**Search for the biaxial strain in the (111) plane that gives RbCl (CsCl type) a target volume per atom**

At which biaxial strain in the (111) plane does RbCl (CsCl type) have a volume per atom of 32.6 Å³? A deviation of up to 0.1 Å³ is accepted. The search uses PBE calculations run in Quantum ESPRESSO. Runs are possible only at the following settings: 0, +1, +2 and +3 %.

The first run is made at 0 %. It gives 32.0 Å³.

Status: the value is too low. Known relation: stretching a crystal usually gives it more volume. Next setting: +2 %. Result: 32.7 Å³.

The condition is fulfilled. No further runs are needed.

Interpolation between the runs places the exact value of 32.6 Å³ at about +1.71 %.